The aim is to find, among 11 sheets that contain tellurium, a crystal whose interlayer binding energy is 1.05 J/m² within 0.01 J/m². Each candidate is calculated in turn with PET-OMAD-S+D3(BJ) in UPET. Earlier calculations provide the layer spacing for every candidate. The following table collects these values.

| candidate | form | layer spacing (Å) |
|---|---|---|
| GaInTe2 | parallel, Te over a hollow | 8.24 |
| Y2Te2Se | turned 180°, Te over Te | 10.37 |
| ScSbTe2Se | parallel, Se over Te | 10.39 |
| MoTeS | parallel, S over Te | 6.80 |
| Bi2Te2Se | turned 180°, Te over Te | 10.77 |
| BiSbTe3 | turned 180°, Te over a deeper Te | 10.03 |
| Sb2TeSeS | parallel, Te over Sb | 9.55 |
| WTeS | parallel, S over W | 6.22 |
| InBiTe2Se | parallel, Te over Se | 9.41 |
| InTe | parallel, Te over In | 8.43 |
| GaInTeSe | parallel, Se over Te | 8.80 |

For sheets that contain tellurium, earlier results link the layer spacing to the interlayer binding energy. Those with a larger layer spacing mostly have a lower interlayer binding energy. The search makes use of this trend.

The first candidate is Bi2Te2Se, with an interlayer binding energy of 0.38 J/m². This result is too low, so the next candidate should have a smaller layer spacing. It is WTeS, with a layer spacing of 6.22 Å, and gives 1.05 J/m². This value is within the tolerance. The search ends with this crystal, after two runs.